# Progress on adjusting biaxial strain in the (001) plane to bring the volume per atom of CdHgTeSe (Pmm2) to a target value

Using PBE in VASP 6.6.1, we search for the biaxial strain in the (001) plane that brings the volume per atom of CdHgTeSe (Pmm2) to 32.68 Å³, accepting any result within 0.04 Å³. The calculations can be done at -3, -2, -1 and 0 % and at no other settings.

A first run at 0 % yields 33.38 Å³. Our current value was too high. Physics helps here: stretching a crystal usually gives it more volume. That fixes the side of the next setting, -2 %, and the run there gave 32.93 Å³. Taking a straight line through the last two runs, we expect the target near -3.1 %. The run at -3 %, the nearest setting available, gives 32.67 Å³. That meets the target of 32.68 Å³ within the tolerance, which ends the search after three runs.